## HfTiSi2Ge2 (F222): adjusting strain along [100] under uniaxial stress to reach a prescribed density

This search seeks the strain along [100] under uniaxial stress for which HfTiSi2Ge2 (F222) has a density of 7.42 g/cm³, with a tolerance of 0.01 g/cm³. Each run is a PET-OMat-S calculation performed in UPET 0.3.1. Within this study, a crystal can be evaluated at -3, -2, -1 and 0 % only.

The search begins at 0 %, where the result is 7.32 g/cm³. The result up to this point is too low. Given that stretching a crystal usually lowers its density, the setting -1 % is examined next. It gives 7.36 g/cm³. The previous step went the right way without going far enough. A run at -2 %, beyond it, yields 7.41 g/cm³. This value satisfies the tolerance, and the search therefore ends.

The complete set of runs, arranged in the order in which they were made, is given in the table below.

| strain (%) | density (g/cm³) |
|---|---|
| 0 | 7.32 |
| -1 | 7.36 |
| -2 | 7.41 |